Finding the thickness of a film with (100) faces that gives KAuS (Cmcm) a wanted mean nearest-neighbour distance

At what thickness of a film with (100) faces does KAuS (Cmcm) have a mean nearest-neighbour distance of 2.5855 Å, to within 0.0006 Å? I find out with calculations in the unnamed code, using PBEsol. I can only run calculations at the following settings: 6.3, 9.4, 12.5 and 15.7 Å.

I start at 12.5 Å and obtain 2.5887 Å. That is too high, and one run does not show which way to go, so I make a second run at 6.3 Å. It gives 2.5784 Å. With the target enclosed by the runs at 6.3 Å and 12.5 Å, I take 9.4 Å from the interval between them and obtain 2.5857 Å. This meets the target of 2.5855 Å within the tolerance, so no further run is needed.